Finding a crystal with a set maximum zone-centre phonon frequency without LO shift among crystals that contain aluminium

Runs with PET-OMat-S in UPET 0.3.1 are used to find a crystal with a maximum zone-centre phonon frequency without LO shift of 894.67 cm⁻¹, within 20.00 cm⁻¹. There are 14 crystals that contain aluminium to choose from, and they are calculated one at a time.

The candidates and their known mean atomic mass are listed below.

```
candidate    structure  mean atomic mass (u)
Al4CdAs4Se         R3m                    60
AlGaW2S8            Cm                    60
Al2Cu2Pt          C2/m                    75
Al6SbP5           P3m1                    37
Al2Sn           P6_222                    58
Al5InSb4As2         Cm                    74
AlGa2InSb4        Pmm2                    96
Al5NiRh2          Pmm2                    50
Al5Mo3          P4/mmm                    53
Sc4AlGa3N8        P3m1                    33
Al2CoAg        Heusler                    55
VMnAl2B2          Amm2                    30
Al2CoCu3          R-3m                    51
AlMoN2           P-3m1                    38
```

The choice of candidates is guided by earlier results. For crystals that contain aluminium, those with a higher mean atomic mass mostly have a lower maximum zone-centre phonon frequency without LO shift. The first candidate is Al2Sn. Its maximum zone-centre phonon frequency without LO shift comes out as 191.80 cm⁻¹. This result is too low. A crystal with a lower mean atomic mass is therefore next. This is VMnAl2B2, with a mean atomic mass of 30 u. It gives 890.78 cm⁻¹. The tolerance is met. The search ends after two runs.